Finding the right share of Cd replaced by Zn for the bulk modulus of CdTe (zinc blende)

In this part we want to find the share of Cd replaced by Zn at which the bulk modulus of CdTe (zinc blende) reaches 42.0 GPa, within 0.5 GPa. To answer this we ran calculations with PBEsol in Quantum ESPRESSO. The calculations could be done at 0, 25, 50, 75 and 100 % only.

At 75 %, the result is 48.4 GPa. The result is too high. With only one point the direction is unclear, so we checked 50 % as well: 46.2 GPa. A linear estimate based on the last two runs gives about 2 %. We ran 0 %, as close to that as possible, and obtained 41.7 GPa. That is within the tolerance, so the search stops here.